At what pressure does MgCuO2 (P4mm) have a density of 4.65 g/cm³, within 0.07 g/cm³? This is determined by calculation, using rev-vdW-DF2 in VASP. The settings that can be calculated are 0, 4, 8 and 16 GPa. Values in between cannot be run.

A first calculation at 4 GPa yields 4.18 g/cm³. The value so far is too low. Since pressure raises the density, the next setting is 16 GPa, on the side this indicates. It gives 5.13 g/cm³. Drawing a straight line through the two most recent results puts the target near 9.9 GPa. At 8 GPa, the closest available setting, the result is 4.66 g/cm³. This is within tolerance of the target, so the search ends after three runs.

The table below lists each run in turn, from first to last.

| pressure (GPa) | density (g/cm³) |
|---|---|
| 4 | 4.18 |
| 16 | 5.13 |
| 8 | 4.66 |